### Which of the crystals that contain magnesium has the effective electron mass we want

Which of these 14 crystals that contain magnesium has an effective electron mass of 6.35 mₑ, within 0.01 mₑ? We find out by calculating effective electron mass for one candidate after another with PBEsol+D3 in GPAW. The atomic positions and cells were relaxed with PBEsol first. The table below collects the band gap of the candidates, as found in earlier calculations.

| candidate | band gap (eV) |
|---|---|
| Mg3ZnO4 (Cmmm) | 3.34 |
| MgZn2Se3 (P3m1) | 1.45 |
| MgZn2S3 (P3m1) | 2.24 |
| MgZnHgTe3 (Imm2) | 0.69 |
| MgF2 (P6_222) | 6.45 |
| Mg2GeO4 (P-3m1) | 3.47 |
| Mg3ZnS4 (Cmmm) | 1.20 |
| MgZn2O3 (P3m1) | 1.19 |
| Mg2ZnO3 (P-3m1) | 3.07 |
| MgGeN2 (R-3m) | 2.38 |
| Mg3ZnS2O2 (Cmmm) | 2.17 |
| MgGa4CdO8 (F-43m) | 2.29 |
| CaMg2Sb2 (P-3m1) | 0.71 |
| Mg3ZnCd2Te6 (P31m) | 1.31 |

Looking at earlier results for crystals that contain magnesium, we see that a larger band gap usually comes with a larger effective electron mass. That tells us where to look.

We begin with MgZn2O3 and get an effective electron mass of 0.20 mₑ.

Since the result is below the target, we pick MgF2 with its larger band gap of 6.45 eV. That gives 6.35 mₑ.

This one meets the target of 6.35 mₑ within the tolerance, which makes it the crystal we were after.